### Among crystals that contain gallium, a crystal with the right Young's modulus

Among 11 crystals that contain gallium, the search looks for one whose Young's modulus comes to 69.58 GPa, give or take 7.00 GPa, calculating candidates one by one with r2SCAN in VASP. Earlier calculations already provide the volume per atom of each candidate, listed in the table below.

```
candidate    structure  volume per atom (Å³)
Ga4SeC2S           I-4                16.427
Ga5InAs6          P3m1                23.689
GaIn2SbP2         P3m1                26.718
CsGaS2            C2/c                31.502
Y3GaP4           Pm-3m                22.112
GaCuSe2          I-42d                21.836
GaAlP2            P3m1                20.385
GaAgHg2Se3S         Cm                26.284
Al3GaOs2            C2                13.866
Ga4AsP3          I-42m                20.811
AlGa2BP2N2          Pm                13.506
```

For crystals that contain gallium, previous calculations show that those with a larger volume per atom usually have a lower Young's modulus, and the search makes use of this trend. To start with, AlGa2BP2N2 is calculated and gives 222.85 GPa. That is too high, so the next candidate should have a larger volume per atom: Y3GaP4, with 22.112 Å³. It gives 119.74 GPa. Drawing a straight line through the two latest results suggests a volume per atom of roughly 26.299 Å³. The nearest remaining candidate is GaAgHg2Se3S, at 26.284 Å³, which yields 43.03 GPa. Following a straight line through the last two points leads to a volume per atom of about 24.840 Å³. The best match left is Ga5InAs6, with 23.689 Å³, and the calculation returns 106.42 GPa. The search closes here with nothing found. The results so far, read together with the rule that guided each choice, place the wanted volume per atom between 23.689 Å³ and 26.284 Å³. No candidate left to try lies in that range, and the closest any result came was GaAgHg2Se3S's 43.03 GPa.